The task is to find, among 11 crystals that contain oxygen, one whose band gap equals 4.3 eV within 0.2 eV. Each candidate is calculated in turn with CP2K at the PBE level. For each candidate, the formation energy from earlier calculations is given in the table below.

| candidate | formation energy (eV/atom) |
|---|---|
| Li2TaNbO6 (R-3) | -2.6531 |
| Mg2HfTiO6 (R3m) | -2.7375 |
| LuY3O6 (Cm) | -3.5018 |
| Ca2In2O5 (Ima2) | -2.0662 |
| LiTi2BiO6 (P4/mmm) | -2.3341 |
| RuSnPb2O6 (P4/mmm) | -1.0317 |
| La2Al3BiO9 (Cmmm) | -2.7882 |
| Ba2HgGeO5 (Pmm2) | -1.6520 |
| NaLaSn2O6 (Fm-3m) | -1.8031 |
| Al2SnPbO6 (Imm2) | -1.9692 |
| LaLuO3 (Pnma) | -3.4484 |

Earlier results for crystals that contain oxygen show that a higher formation energy mostly goes with a smaller band gap. This is used to guide the choice of candidates.

Starting with RuSnPb2O6, the result is 0.0 eV. The value falls short of the target. Next, La2Al3BiO9 is chosen for its lower formation energy (-2.7882 eV/atom), and 2.8 eV is obtained. Too low a value calls for a lower formation energy, and LuY3O6, with -3.5018 eV/atom, is calculated next, yielding 4.2 eV. The crystal looked for is thus identified, its result matching the target of 4.3 eV.